**The band gap of films that contain gallium: a targeted search**

The aim is to find, among 16 films that contain gallium, a crystal whose band gap is 0.5 eV to within 0.1 eV. Candidates were calculated one after another using PBEsol in VASP 6.6.1. Earlier calculations provide the mean nearest-neighbour distance for every candidate, as given in the following table.

```json
[
  {"candidate": "GaAlN2(100)", "crystal structure": "Pmn2_1", "film": "9.4 Å", "mean nearest-neighbour distance (Å)": 1.8606},
  {"candidate": "AlGaO3(11-20)", "crystal structure": "R3m", "film": "7.7 Å", "mean nearest-neighbour distance (Å)": 1.8374},
  {"candidate": "GaBi(110)", "crystal structure": "–", "film": "13 Å, Bi at the surface", "mean nearest-neighbour distance (Å)": 2.7323},
  {"candidate": "AlGa4Sb5(11-20)", "crystal structure": "R3m", "film": "8.7 Å", "mean nearest-neighbour distance (Å)": 2.6439},
  {"candidate": "AlGa3InP5(11-20)", "crystal structure": "R3m", "film": "3.9 Å", "mean nearest-neighbour distance (Å)": 2.3086},
  {"candidate": "ZrGaCo2(110)", "crystal structure": "Heusler", "film": "6.3 Å", "mean nearest-neighbour distance (Å)": 2.4917},
  {"candidate": "AlGa4AsP4(11-20)", "crystal structure": "R3m", "film": "5.8 Å", "mean nearest-neighbour distance (Å)": 2.3480},
  {"candidate": "GaP(001)", "crystal structure": "rock salt", "film": "12.7 Å", "mean nearest-neighbour distance (Å)": 2.4985},
  {"candidate": "AlGaInN3(11-20)", "crystal structure": "P3m1", "film": "4.6 Å", "mean nearest-neighbour distance (Å)": 2.0593},
  {"candidate": "GaInN2(100)", "crystal structure": "Pmn2_1", "film": "6.7 Å", "mean nearest-neighbour distance (Å)": 1.9375},
  {"candidate": "AlGa2In2P5(010)", "crystal structure": "Imm2", "film": "6.0 Å", "mean nearest-neighbour distance (Å)": 2.3977},
  {"candidate": "GaIn4P5(100)", "crystal structure": "Imm2", "film": "6.1 Å", "mean nearest-neighbour distance (Å)": 2.4578},
  {"candidate": "GaNi6Ge(111)", "crystal structure": "–", "film": "8 Å, Ge at the surface", "mean nearest-neighbour distance (Å)": 2.4644},
  {"candidate": "Ga2InSbP2(11-20)", "crystal structure": "P3m1", "film": "4.1 Å", "mean nearest-neighbour distance (Å)": 2.3918},
  {"candidate": "AlGa4As4P(100)", "crystal structure": "I-4m2", "film": "8.0 Å", "mean nearest-neighbour distance (Å)": 2.4075},
  {"candidate": "Al2Ga2InAs5(100)", "crystal structure": "I-4m2", "film": "4.1 Å", "mean nearest-neighbour distance (Å)": 2.4226}
]
```

Within films that contain gallium, the mean nearest-neighbour distance and the band gap have mostly moved in opposite directions in earlier results, those with a larger mean nearest-neighbour distance having a smaller band gap. The next candidate is chosen accordingly.

Starting with Ga2InSbP2(11-20), the result is 1.6 eV.

The value lies above the target. GaBi(110), whose mean nearest-neighbour distance is larger at 2.7323 Å, is therefore calculated next and gives 0.0 eV.

Linear estimate from the last two points: target at a mean nearest-neighbour distance of about 2.6259 Å. Closest remaining candidate: AlGa4Sb5(11-20), at 2.6439 Å. Result: 0.6 eV.

This is the crystal that was looked for, and the search concludes after three runs.